Search over pressure for a chosen volume per atom of Si2GeSnO8 (Immm)

I want the pressure that brings the volume per atom of Si2GeSnO8 (Immm) to 9.17 Å³, within 0.02 Å³, and I find it through PET-OMAD-S calculations in UPET. Calculations can be run at 0, 3, 6, 9 and 12 GPa, but not at values in between or beyond these.

At 0 GPa, the first calculation yields 9.29 Å³. At this point the result was too high. It is known that pressure lowers the volume per atom, so the next run used 6 GPa and gave 9.08 Å³. A linear estimate from the last two runs puts the target near 3.4 GPa, so I run at 3 GPa, the closest setting available. It gives 9.18 Å³. So the answer is 3 GPa, with 9.18 Å³, found in three runs.